The density of KLaTiO4 (P4/nmm) depends on the pressure, and PET-OMat-S runs in UPET 0.3.1 are used to find where it reaches 4.85 g/cm³, within 0.02 g/cm³. Runs are available only at the following settings: 0, 2.5, 5 and 7.5 GPa.

A first calculation at 0 GPa gives 4.72 g/cm³. 5 GPa is chosen next because the value is too low and pressure raises the density. The calculation returns 4.95 g/cm³. From the last two runs, a linear estimate places the target at about 2.8 GPa. At 2.5 GPa, the nearest setting available, the result is 4.84 g/cm³. The result matches the target 4.85 g/cm³ within the tolerance, so no further runs are needed.